Crystals of space group R3m: identification of a crystal with a specified longitudinal speed of sound

Which of 11 crystals of space group R3m has a longitudinal speed of sound of 6.8 km/s within 0.1 km/s? To answer this, the longitudinal speed of sound was calculated candidate by candidate using MACE-MPA-0 in MACE 0.3.16. Earlier calculations give the following values of the mean nearest-neighbour distance for the candidates.

| candidate | mean nearest-neighbour distance (Å) |
|---|---|
| GaIn3SbP3 | 2.5271 |
| HfTa2NbC4 | 2.2464 |
| Al3Ga5As4P4 | 2.4187 |
| Fe2Co2Ni | 2.4938 |
| CdZnS2 | 2.4100 |
| Fe2Co2Pt | 2.5406 |
| HfTaSiC | 2.3456 |
| Si2Ge5Sn3 | 2.5171 |
| MnFeNiPt | 2.5491 |
| Si5Ge9 | 2.4198 |
| Fe2Co2Pd | 2.5387 |

Within crystals of space group R3m, earlier results link a larger mean nearest-neighbour distance to a lower longitudinal speed of sound in most cases. The candidates were chosen on this basis.

The first candidate is GaIn3SbP3, with a longitudinal speed of sound of 4.4 km/s. To raise the result, a candidate with a smaller mean nearest-neighbour distance was selected: HfTa2NbC4, with 2.2464 Å. It gives 7.1 km/s. The value lies above the target. HfTaSiC, whose mean nearest-neighbour distance is larger at 2.3456 Å, was calculated next and gives 4.5 km/s. The search was stopped after three runs. According to the results so far and the rule used to select candidates, the sought crystal should have a mean nearest-neighbour distance in the range 2.2464 Å to 2.3456 Å. No untried candidate lies in this range, and the closest value obtained was 7.1 km/s, for HfTa2NbC4.